Consider Ga2PN (P-4m2). Calculations with MACE-MPA-0 in MACE are used to find the pressure at which its volume per atom equals 15.72 Å³, to within 0.07 Å³. In this exercise the calculations can be carried out only at the settings 0, 2, 4 and 8 GPa, so the answer must be chosen from among these values.

We begin at 8 GPa and obtain 14.67 Å³. So far the value is too low. Since pressure lowers the volume per atom, the next setting should lie on the side that corrects this, and we therefore try 4 GPa, which gives 15.34 Å³. A straight line through the last two runs reaches the target at about 1.7 GPa. The nearest available setting is 2 GPa, and it gives 15.71 Å³. The result is within the tolerance of the target, so we stop here, having made three runs.